The aim is to find the biaxial strain in the (001) plane at which Ta2O5 (Cmmm) has a strain normal to the plane of 0.28 %, within 0.03 %. The strain normal to the plane is calculated with PET-OMAD-S in UPET. The settings at which a run can be performed are -3, -1.5, +1.5 and +3 %, and no intermediate values are available.

Starting point: -1.5 %, with a result of 0.17 %. So far the result is too low. It is known that a crystal that is stretched in a plane usually gets thinner across it. The next setting is therefore -3 %, and it yields 0.34 %. Between -3 % and -1.5 % there is no further setting, and the target of 0.28 % lies between their two results. Neither result is within the tolerance. The best available result is 0.34 % for -3 %. A straight line through both results crosses 0.28 % at about -2.5 %.